Take 11 crystals that contain scandium. We're looking for a density of 9.0 g/cm³, to within 0.1 g/cm³. We compute one candidate at a time, with PBEsol in VASP.

What we know going in is the mean atomic mass of every candidate:

| candidate | structure | mean atomic mass (u) |
|---|---|---|
| Sc4In3N7 | Cm | 44.45 |
| Sc2AlGaN4 | I-4 | 30.33 |
| Y2ScN3 | P-3m1 | 44.13 |
| LaSc2SbO6 | R32 | 44.66 |
| ScAl7N8 | Cm | 21.62 |
| LaScAlBiO6 | R3 | 51.58 |
| Y3ScNi4Bi4 | P-43m | 115.20 |
| Sc3AlGa4O12 | R3 | 31.64 |
| ScPbS2 | P4/mmm | 79.07 |
| LaScAl2N4 | R-3m | 36.73 |
| LuScO3 | P3m1 | 53.58 |

In crystals that contain scandium, earlier results link the two. A higher mean atomic mass mostly means a higher density. We let that steer the choice. Start with LaSc2SbO6. It comes out at 5.8 g/cm³. Below target. Next is ScPbS2, whose mean atomic mass is higher, at 79.07 u. We get 6.1 g/cm³. That's below the target. We go for a higher mean atomic mass: Y3ScNi4Bi4, with 115.20 u. Result: 9.0 g/cm³. Target met. Y3ScNi4Bi4 gives 9.0 g/cm³, after three runs in total.